# Finding a target bulk modulus among crystals of three elements

Goal: which of 14 crystals of three elements has a bulk modulus of 64 GPa, within 7 GPa? Bulk modulus calculated one candidate at a time, with PET-MAD-S 1.6 in UPET 0.3.1.

Below is the mean nearest-neighbour distance for every candidate, taken from earlier calculations.

| candidate | structure | mean nearest-neighbour distance (Å) |
|---|---|---|
| Al3GaF12 | Im-3m | 1.80 |
| VAlN | P4/nmm | 1.98 |
| HfTiSe4 | Pc | 2.58 |
| BaSrGa8 | C2/m | 2.75 |
| Ge4Sn3Te7 | C2/m | 2.99 |
| Ti3VSi8 | Amm2 | 2.46 |
| Sr2NF | R-3m | 2.62 |
| CdIrSi3 | I4mm | 2.51 |
| GeSiC2 | I-42d | 1.91 |
| Cs2ClF | R-3m | 3.16 |
| Ga3InN4 | Pm-3m | 2.17 |
| ZnSnO3 | R-3 | 2.03 |
| BaYMg4 | P-6m2 | 3.28 |
| Sc2PCl3 | P4/mmm | 2.54 |

Earlier results on crystals of three elements: as the mean nearest-neighbour distance rises, the bulk modulus mostly falls. A larger mean nearest-neighbour distance usually means a lower bulk modulus. This guides which candidate to try. First candidate: Cs2ClF. Bulk modulus: 19 GPa. Under target, so smaller mean nearest-neighbour distance next. Candidate BaSrGa8, mean nearest-neighbour distance 2.75 Å. Result: 50 GPa. Too low a result points to a smaller mean nearest-neighbour distance, and Sr2NF, at 2.62 Å, is calculated next, yielding 57 GPa. This is the crystal we were looking for. The search ends.